# Finding the biaxial strain in the (10-10) plane that gives YSc2N3 (P-3m1) a chosen volume per atom

The question is at which biaxial strain in the (10-10) plane the volume per atom of YSc2N3 (P-3m1) reaches 12.46 Å³. A tolerance of 0.04 Å³ is allowed. Calculations with PBEsol in VASP 6.6.1 answer it. The search is limited to the settings -2, -1, 0, +1 and +2 %.

The search begins at 0 %. This gives 12.20 Å³. The value so far is too low. We know that stretching a crystal usually gives it more volume. The next setting is therefore +2 %. It gives 12.57 Å³.

A linear estimate puts the target at about +1.4 %. The closest setting we can use is +1 %. This yields 12.39 Å³. The settings +1 % and +2 % are neighbours. The target 12.46 Å³ lies between their results. Neither result is within the tolerance. The closest is +1 %, with 12.39 Å³. A straight line between the two results reaches the target at about +1.4 %.